Among 13 crystals of four elements, one is sought with a minimum direct gap of 1.20 eV, within 0.10 eV. Since each minimum direct gap must be calculated with PBEsol+U in VASP, the candidates are taken one by one. The calculations use structures that had previously been relaxed with PBEsol.

The following table gives the known mean atomic mass of every candidate.

| candidate | mean atomic mass (u) |
|---|---|
| Ba2ScNbO6 (P4/mmm) | 50.9 |
| Sr2TiSnO6 (I4/m) | 43.8 |
| MgCd3SeS3 (R3m) | 67.1 |
| Sr2ScNbO6 (P4/mmm) | 40.9 |
| Zn4Te2SeS (Amm2) | 78.5 |
| Sc3Zn2AlO8 (R-3m) | 30.0 |
| Zn2Sn2AsP3 (C2) | 67.0 |
| CuAuRe2O8 (I-4) | 63.4 |
| ZnCdC2O6 (R-3) | 29.8 |
| Ti2CdSnO6 (R3) | 42.3 |
| NaAuRe2O8 (I-4) | 60.0 |
| SrCaTi2O6 (P4/mmm) | 31.9 |
| Sr2HfTiO6 (Pmm2) | 49.8 |

In earlier results for crystals of four elements, the mean atomic mass and the minimum direct gap mostly move in opposite directions: a higher mean atomic mass goes with a smaller minimum direct gap. This is used to select the next candidate.

For Sr2ScNbO6, taken first, the result is 2.46 eV. Since the value lies above the target, NaAuRe2O8 follows, with its higher mean atomic mass of 60.0 u. It yields 1.19 eV. This agrees with the target of 1.20 eV within the tolerance, which identifies the crystal sought after two runs.